### Selecting from crystals that contain copper by Debye temperature

Our target is a Debye temperature of 234 K, with a tolerance of 5 K. The candidates are 8 crystals that contain copper. We compute their Debye temperatures one by one with PET-OMAD-S in UPET 0.3.1.

The table lists the volume per atom of each candidate. These values come from earlier calculations.

```
candidate      structure  volume per atom (Å³)
GaCdCu              Pmmm                  17.6
CuScO2          P6_3/mmc                  12.5
YCuAs2            P4/nmm                  18.1
Cu6RhIr            P-6m2                  12.0
Mg4Cu4SnSb3        P-43m                  19.4
TiCu6Mo             Pmm2                  12.4
Cu3AgI4            P-43m                  28.1
Cu2HgSiTeSeS2         Cm                  21.6
```

We can use a trend found in earlier results for crystals that contain copper. In these crystals, the Debye temperature is mostly lower where the volume per atom is larger. That guides our choice.

1. We start with GaCdCu. The calculation gives 252 K.
2. Too high. Next comes Mg4Cu4SnSb3, with a larger volume per atom of 19.4 Å³. It yields 317 K.
3. For Mg4Cu4SnSb3, the value went the wrong way. So the volume per atom does not fully determine the outcome. The search goes on. We are above the target. We therefore move to a larger volume per atom. The candidate Cu3AgI4 has 28.1 Å³ and gives 151 K.
4. This is too low. So we choose a crystal with a smaller volume per atom: Cu2HgSiTeSeS2, with 21.6 Å³. It gives 235 K.

The tolerance is met. We have found the crystal after four runs.